The aim here is to find the biaxial strain in its plane at which Bi5SbTe8Se (single layer) has a mean nearest-neighbour distance of 3.041 Å, to within 0.002 Å, using PET-MAD-S 1.6 in UPET. The calculations are limited to a fixed set of settings, namely -2, -1, 0, +1 and +2 %.

The search begins at 0 %, with a result of 3.057 Å. It is well established that stretching a crystal usually moves its atoms apart. With the current value too high, the sensible next choice is -1 %, and it yields 3.048 Å. A linear estimate through the two most recent results points to about -1.8 %. At -2 %, the nearest setting available, we get 3.040 Å. This is close enough to the target of 3.041 Å, within the tolerance, and the search ends after three runs.

For reference, every run described above is collected in the following table, in the order it was carried out.

| strain (%) | mean nearest-neighbour distance (Å) |
|---|---|
| 0 | 3.057 |
| -1 | 3.048 |
| -2 | 3.040 |